We want the minimum direct gap of Si3N4 (P6_3/m) to be 4.57 eV, within 0.01 eV. The question is which strain along [0001] under uniaxial stress gives this. Calculations with PBEsol in GPAW answer it. A calculation is possible at -1.5, -1, -0.5 and 0 %, but at no other setting.

First, a run at -1 %. This gives 4.50 eV. The value falls short of the target. A second point is needed to see the trend. At -0.5 % we get 4.43 eV. By a linear estimate, the target is reached at about -1.50 %. We take -1.5 %, the nearest setting. The run gives 4.57 eV. The result lies within the tolerance. We are done after three runs.